There are 16 films that contain nitrogen to choose from. We look for one with an ionisation energy of 5.433 eV, within 0.070 eV. The ionisation energy is calculated with PBEsol in GPAW, one candidate at a time. Structure relaxation was done separately, with r2SCAN.

For each candidate, the band gap is already known from previous calculations. The table collects them.

<table>
<tr><th>candidate</th><th>crystal structure</th><th>film</th><th>band gap (eV)</th></tr>
<tr><td>Si2N2O(010)</td><td>Cmc2_1</td><td>8.3 Å</td><td>3.20</td></tr>
<tr><td>Al3SbPN(010)</td><td>Cm</td><td>5.4 Å</td><td>0.35</td></tr>
<tr><td>NaNO2(100)</td><td>Imm2</td><td>7.1 Å</td><td>2.39</td></tr>
<tr><td>TaNO(001)</td><td>C2/m</td><td>19.2 Å</td><td>1.62</td></tr>
<tr><td>InAlN2(11-20)</td><td>P3m1</td><td>8.3 Å</td><td>0.82</td></tr>
<tr><td>AlN(110)</td><td>zinc blende</td><td>7.8 Å</td><td>2.35</td></tr>
<tr><td>CaCN2(11-20)</td><td>R-3m</td><td>7.4 Å</td><td>3.01</td></tr>
<tr><td>B3P2N(100)</td><td>Imm2</td><td>7.5 Å</td><td>0.84</td></tr>
<tr><td>Ga2AsN(11-20)</td><td>P3m1</td><td>5.4 Å</td><td>0.57</td></tr>
<tr><td>BN(10-10)</td><td>wurtzite</td><td>11.0 Å</td><td>3.77</td></tr>
<tr><td>In2AsN(100)</td><td>Pmn2_1</td><td>7.8 Å</td><td>0.78</td></tr>
<tr><td>Si2GeN4(010)</td><td>P2_1/m</td><td>5.9 Å</td><td>1.61</td></tr>
<tr><td>LiSi2N3(110)</td><td>Cmc2_1</td><td>13.8 Å</td><td>3.66</td></tr>
<tr><td>B4PN3(010)</td><td>Cm</td><td>6.8 Å</td><td>1.14</td></tr>
<tr><td>NaTaN2(11-20)</td><td>R-3m</td><td>9.3 Å</td><td>1.48</td></tr>
<tr><td>CsCSN(100)</td><td>Pnma</td><td>15.9 Å</td><td>4.20</td></tr>
</table>

For films that contain nitrogen, earlier results link two properties. A larger band gap mostly comes with a higher ionisation energy. We pick candidates with this in mind.

We start with InAlN2(11-20). The result is 5.299 eV. The last result is too low. We therefore try B4PN3(010), whose band gap of 1.14 eV is larger. This gives 5.563 eV. Draw a straight line through the last two points. It meets the target at a band gap of about 0.98 eV. We take B3P2N(100), with 0.84 eV, which gives 5.465 eV. The result is close enough to the target. This crystal is the answer.